The minimum direct gap of SiGeSn2O8 (Cmm2) should come to 0.70 eV, within 0.06 eV. I search over the biaxial strain in the (010) plane, with PBE in the unnamed code. I have no settings other than -1.5, 0, +1.5 and +3 % to work with.

Starting point -1.5 %. Result: 1.49 eV. Since the first run sat at an extreme setting and gave too high a value, only one direction is left to search. The next run used 0 %. It gave 1.19 eV.

Drawing a straight line through the last two results, I expect the target at about +2.4 %. At +3 %, the nearest setting, the result is 0.58 eV. Bracketed by 0 % and +3 %. I try +1.5 %, which lies between, and get 0.89 eV. I found no setting within the tolerance. Between the neighbours +1.5 % and +3 % the result passes 0.70 eV, at about +2.4 % if I draw a straight line. The nearer of the two is +3 %, with 0.58 eV.

All runs described above are listed below in the order I made them.

```
strain (%),minimum direct gap (eV)
-1.5,1.49
0,1.19
3,0.58
1.5,0.89
```